At what shear strain between [100] and [001] does NbSi2 (I4/mmm) reach a mean nearest-neighbour distance of 2.66 Å, within 0.01 Å? I worked it out with LDA calculations in Quantum ESPRESSO. I can only run the calculations at 0, +2.25, +4.5 and +6.75 %, so the answer has to come from one of those settings.

At +2.25 % the first calculation gives 2.63 Å.

That falls short of the target. With only one run the direction is unknown, so I checked +4.5 %, which gives 2.61 Å.

Fitting a straight line to the last two points puts the target near -1.1 %, so I ran the closest available setting, 0 %, and got 2.66 Å.

That meets the target: at 0 % I get 2.66 Å, after three runs in total.